For FeRuS4 (P2/m), we look for the biaxial strain in the (010) plane giving a minimum direct gap of 1.07 eV, accepting results within 0.01 eV. The calculations use PBE in GPAW. Structural relaxation was carried out separately, using PBEsol, before the properties were calculated. No intermediate settings are available, as runs are limited to 0, +0.5, +1 and +1.5 %.

We start at 0 %, which gives 1.12 eV.

The first run used a setting at the end of the available range, and its result was too high. Only settings on one side therefore remain, and the next to try is +1 %, which gives 1.03 eV.

A straight line through the last two runs reaches the target at about +0.56 %. The nearest available setting is +0.5 %, which gives 1.07 eV.

The result is close enough to 1.07 eV, and the search stops here after three runs.